Screening of films that contain antimony by net spin moment per atom

Goal: find among 14 films that contain antimony one with a net spin moment per atom of 1.88 μB within 0.05 μB. Candidates are calculated one after another using LDA in SIESTA 5.4.2. Before these calculations, the geometries were relaxed with PBEsol. For each candidate, the density of states near the Fermi level is already known from earlier calculations. The values are:

| candidate | crystal structure | film | DOS within 0.2 eV of the Fermi level (states/eV per atom) |
|---|---|---|---|
| MnNiSb(110) | half-Heusler | 10.3 Å | 0.37 |
| Mn3BiSb2(10-10) | – | 10 Å, Bi at the surface | 0.79 |
| NaMnSb(100) | P4/nmm | 10.8 Å | 0.78 |
| Fe2Sb3As(010) | – | 13 Å, As at the surface | 0.67 |
| Cr3NiSb4(10-10) | P-3m1 | 10.3 Å | 0.65 |
| Fe2Sb3P(010) | – | 13 Å, P at the surface | 0.65 |
| Co2Sb(100) | P4/nmm | 3.7 Å | 1.25 |
| Mn2Sb(100) | P4/nmm | 7.7 Å | 0.95 |
| Fe2SnSb3(010) | – | 13 Å, Sn at the surface | 0.68 |
| Mn3Sb2As(10-10) | – | 10 Å, As at the surface | 0.76 |
| CrSb2(010) | Pnnm | 6.8 Å | 0.72 |
| MnSb(10-10) | – | 10 Å, Sb at the surface | 0.81 |
| CaMn2Sb2(11-20) | P-3m1 | 6.3 Å | 0.72 |
| Mn3Sb2P(10-10) | – | 10 Å, P at the surface | 0.84 |

Known trend for films that contain antimony: density of states near the Fermi level and net spin moment per atom mostly rise together. The choice of candidates follows this. The search starts with NaMnSb(100), which gives 1.18 μB. That is too low. Next comes a crystal with a higher density of states near the Fermi level: Mn2Sb(100), at 0.95 states/eV per atom. It gives 1.89 μB. This is the crystal that was looked for. The search ends here.